**Which of the crystals that contain zinc has the wanted band gap**

Calculations with HSE06 in VASP 6.6.1, one candidate at a time, should find which of 13 crystals that contain zinc has a band gap of 3.505 eV within 0.200 eV. We use crystal structures that PBEsol relaxed beforehand.

For every candidate, we already know the mean atomic mass, listed here:

```
candidate           structure  mean atomic mass (u)
ZnAlInO4                  R3m                 38.74
Zn2CdS3                  P3m1                 56.56
ZnCd2Te3                 P3m1                112.17
Sc2ZnSiO6               P-6m2                 27.94
ZnAl2Se4               spinel                 62.18
MgZnCd2TeS3                Pm                 67.29
Zn3P2                P4_2/nmc                 51.62
ZnCu2GeTe4                I-4                 96.94
MgZnSiO4           I2_12_12_1                 25.97
ZnPb4Te4Se                R3m                148.36
KZnF3        cubic perovskite                 32.29
Zn3CdHg4Te8                Cm                133.23
Zn2CdHgTe4                 Cm                119.27
```

The choice follows a trend from earlier results for crystals that contain zinc: those with a higher mean atomic mass mostly have a smaller band gap.

1. We begin with MgZnCd2TeS3 and obtain 2.170 eV.
2. Too low, so we pick a crystal with a lower mean atomic mass, namely ZnAlInO4 at 38.74 u. It yields 3.591 eV.

With this result, the search has found the crystal it needs.